Which pressure gives ZrGeO4 (P-4m2) a minimum direct gap of 1.14 eV, within 0.01 eV? Runs with PBEsol in ABINIT settle this. The available settings are 0, 3, 6 and 12 GPa. Runs cannot be performed anywhere else.

We start at 12 GPa and obtain 1.32 eV.

The first run, at the outermost setting, gave a value that is too high. With that, the search can only move in one direction. Next comes 3 GPa, with a result of 1.14 eV. This is within the tolerance of the target, so the search ends here.